Search among 12 crystals of space group P-3m1 for one with a minimum direct gap of 4.0 eV, with a tolerance of 0.1 eV. The minimum direct gap of each candidate is calculated in turn, with r2SCAN+rVV10 in VASP. Previous calculations give these volumes per atom for the candidates.

<table>
<tr><th>candidate</th><th>volume per atom (Å³)</th></tr>
<tr><td>BeSe</td><td>18.50</td></tr>
<tr><td>In2Ge2S5</td><td>21.16</td></tr>
<tr><td>ZnCdSe2</td><td>25.44</td></tr>
<tr><td>TiSnS4</td><td>21.24</td></tr>
<tr><td>GeSnSe4</td><td>24.69</td></tr>
<tr><td>GeBi4Te6S</td><td>32.27</td></tr>
<tr><td>GaInTeSe</td><td>29.92</td></tr>
<tr><td>TiPtS4</td><td>19.33</td></tr>
<tr><td>K2PtC2</td><td>23.29</td></tr>
<tr><td>GeSb4Te6S</td><td>30.56</td></tr>
<tr><td>AlB2N3</td><td>10.96</td></tr>
<tr><td>Rb2Al2Sb2O7</td><td>17.73</td></tr>
</table>

Among crystals of space group P-3m1, a larger volume per atom has mostly gone with a smaller minimum direct gap in earlier results, so the choice is made with that in mind.

For GaInTeSe, the first candidate, the calculated minimum direct gap is 0.4 eV. Since this falls short, a candidate with a smaller volume per atom is chosen: Rb2Al2Sb2O7 (17.73 Å³), which returns 4.0 eV. That matches the target within tolerance, and the search ends with this crystal.